The question here is which of 10 crystals of space group P4/mmm has a density of 15.346 g/cm³, to within 0.200 g/cm³. I calculated the density of the candidates one after another with PET-OMAD-S, using UPET. The following table lists the mean atomic mass, already known for every candidate.

| candidate | mean atomic mass (u) |
|---|---|
| BaSrO2 | 64.24 |
| Ti2Ta2NbCo5 | 84.52 |
| CaCuO2 | 33.91 |
| K2HF | 24.55 |
| Li2InSb | 62.62 |
| TiRu2Mo | 86.49 |
| HfGeN2 | 69.78 |
| GaSb | 95.74 |
| CuAu | 130.26 |
| BaCdO2 | 70.43 |

Among crystals of space group P4/mmm, a higher mean atomic mass has in earlier calculations mostly gone together with a higher density, and I relied on this to choose the next candidate.

My first calculation was for Ti2Ta2NbCo5, giving 10.637 g/cm³.

That is too low. Moving to a higher mean atomic mass, I calculated CuAu, whose mean atomic mass is 130.26 u, and found 15.249 g/cm³.

This matches the target of 15.346 g/cm³ within the tolerance, so the search ended here after two runs.